Selecting among crystals of the CdI2 type that contain silicon by lattice parameter c

Among 9 crystals of the CdI2 type that contain silicon, the one with a lattice parameter c of 5.33 Å, within 0.02 Å, was sought by calculating one candidate after another with PBE in VASP 6.6.1. Known values of the mean atomic mass for all candidates are collected in the following table.

```
candidate  mean atomic mass (u)
SrSi2                      47.9
Nb2Si                      71.3
BaSi2                      64.5
MgSi2                      26.8
LiSi2                      21.0
Ta2Si                     130.0
Al2Si                      27.3
NiSi2                      38.3
CaSi2                      32.1
```

Earlier results for crystals of the CdI2 type that contain silicon show that those with a higher mean atomic mass mostly have a larger lattice parameter c, and this guided the choice of candidates.

1. The search begins with MgSi2, which gives a lattice parameter c of 4.90 Å.
2. The value is too low, which points to a crystal with a higher mean atomic mass, and SrSi2, whose mean atomic mass is 47.9 u, yields 5.16 Å.
3. From a straight line through the last two results, the target should lie at a mean atomic mass of about 61.7 u. Among the remaining crystals, BaSi2, at 64.5 u, is closest and gives 5.34 Å.

This is the crystal the search was looking for, so no further candidates were examined.